We search 12 crystals of space group P6_3/mmc for a minimum direct gap of 2.87 eV within 0.10 eV, computing one candidate at a time with HSE06 in VASP 6.6.1. The crystal structures were relaxed with rev-vdW-DF2 before these calculations. The mean atomic mass is known for all candidates and appears in the following table.

```
candidate  mean atomic mass (u)
BN                        12.41
WTe2                     146.35
MoSe2                     84.63
AlN                       20.49
MoTe2                    117.05
SiC                       20.05
WS2                       82.65
AlB2N3                    15.10
GeC                       42.32
GaN                       41.87
C                         12.01
GaTe                      98.66
```

Among crystals of space group P6_3/mmc, those with a higher mean atomic mass mostly have a smaller minimum direct gap in earlier results, and this guides our choice.

You start with MoSe2, which gives 1.88 eV.

That is too low, so the next candidate has a lower mean atomic mass: GeC, with 42.32 u. It gives 1.14 eV.

With GeC, the value moves the wrong way. The mean atomic mass does not tell the whole story, so you keep searching. To raise the value, you take BN, with a lower mean atomic mass (12.41 u), and obtain 4.83 eV.

The last two points suggest, on a straight line, a mean atomic mass of roughly 28.30 u. Among the remaining crystals AlN is closest, at 20.49 u. Its result is 3.88 eV.

That is too high, so the next candidate has a higher mean atomic mass: GaN, with 41.87 u. It gives 2.87 eV.

The value is close enough to 2.87 eV, so this crystal is the answer.